Finding the share of Ge replaced by Sn that gives Ge3N4 (P6_3/m) a target lattice parameter a

Calculations with r2SCAN in the unnamed plane-wave code are used to find out at which share of Ge replaced by Sn the lattice parameter a of Ge3N4 (P6_3/m) equals 8.58 Å, to within 0.04 Å. Calculations are possible at 0, 33.3, 66.7, 83.3 and 100 %. Settings in between these values are not covered.

At 0 %, the first calculation gives 8.04 Å. The first run used the setting at one end of the available range, and its result was too low. Only settings on one side of it remain, so the next run uses 33.3 %, which gives 8.34 Å. From the last two runs, a linear estimate puts the target at about 60 %. The run is made at 66.7 %, the nearest available setting, and gives 8.57 Å. That is close enough to the target of 8.58 Å, and the search stops after three runs.